The candidates are 15 crystals that contain silicon. The goal is a minimum direct gap of 1.133 eV, within 0.200 eV. Each candidate is calculated separately with LDA in PySCF. r2SCAN was used for an earlier relaxation of the crystal structures. The following table lists the mean atomic mass of the candidates, which is already known.

| candidate | mean atomic mass (u) |
|---|---|
| Si3Ge5 (P3m1) | 56 |
| SiC (P6_3mc) | 20 |
| Si5Ge (P-3m1) | 36 |
| SiC (zinc blende) | 20 |
| Si3N4 (P6_3/m) | 20 |
| Si3N4 (Fd-3m) | 20 |
| Si3Sn (Pmn2_1) | 51 |
| SiO2 (P3_221) | 20 |
| Ru2SiGe (P2_1) | 76 |
| Zr2Si3C5 (P3m1) | 33 |
| Si11Ge (P3m1) | 32 |
| SiC (Pnnm) | 20 |
| ZnSiP2 (P-4m2) | 39 |
| HfSiO4 (P-42_1m) | 45 |
| SiGe (Pnnm) | 50 |

Among crystals that contain silicon, a higher mean atomic mass mostly goes with a smaller minimum direct gap. The search uses this to choose the next candidate.

1. The search starts with Si3N4 (Fd-3m). The result is 3.296 eV.
2. The result lies above the target. The search moves to a higher mean atomic mass. The next candidate is ZnSiP2, with 39 u. It yields 0.723 eV.
3. Fitting a straight line to the last two results gives a mean atomic mass of about 36 u. Of the candidates left, Si5Ge is closest, with 36 u. It yields 1.018 eV.

The sought crystal has been found. No further candidates are checked.